The task was to find the pressure at which the minimum direct gap of AgBr (rock salt) reached 3.32 eV, within 0.03 eV. This was answered with calculations using r2SCAN in Quantum ESPRESSO 7.5. Structural relaxation had been carried out earlier with PBEsol, and the relaxed structures were used as given. Runs were limited to 0, 2, 4, 6 and 8 GPa, and the answer was sought among these settings only.

At 0 GPa, the first calculation gave 3.26 eV. The first result, obtained at the end of the available range, was too low. Only one direction was left to search, and 4 GPa was tried next. It gave 3.54 eV. Since the target fell between the values at 0 GPa and 4 GPa, we chose 2 GPa, which lies between them, and obtained 3.40 eV. The target of 3.32 eV lay between the results for 0 GPa and 2 GPa, but neither came within the tolerance. The closest was 0 GPa, with 3.26 eV. A straight line between the two results reached the target at about 0.9 GPa.